Using r2SCAN in GPAW 26.7.0, we calculate the band gap of 13 crystals of space group R3c one at a time until we find one at 4.20 eV, within 0.10 eV. We did not relax the structures with the same method. They had been relaxed with PBE before these calculations.

Below is the mean atomic mass of each candidate, which is available before any of the new calculations.

| candidate | mean atomic mass (u) |
|---|---|
| LiTaO3 | 47.2 |
| TaAgO3 | 67.4 |
| AlGaSe3 | 66.7 |
| AlGaO3 | 28.9 |
| AlBiO3 | 56.8 |
| FeSbO3 | 45.1 |
| ScAlO3 | 24.0 |
| LiSbS3 | 45.0 |
| AlInO3 | 38.0 |
| NaNbO3 | 32.8 |
| ScGaO3 | 32.5 |
| LiNbS3 | 39.2 |
| HfZnO3 | 58.4 |

A useful guide comes from earlier results for crystals of space group R3c: where the mean atomic mass is higher, the band gap is mostly smaller.

Our first calculation was for ScAlO3. Its band gap is 5.22 eV.

Since the value is too high, we picked NaNbO3, which has a higher mean atomic mass of 32.8 u. The result is 3.24 eV.

A linear estimate from the two most recent results gives a mean atomic mass of about 28.5 u. The nearest remaining crystal is AlGaO3, with 28.9 u, and it gives 4.33 eV.

Drawing a straight line through the last two results, we expect the target at a mean atomic mass of roughly 29.4 u. ScGaO3, with 32.5 u, is the nearest remaining candidate and gives 4.21 eV.

This crystal is the one we were looking for, so the search stops here.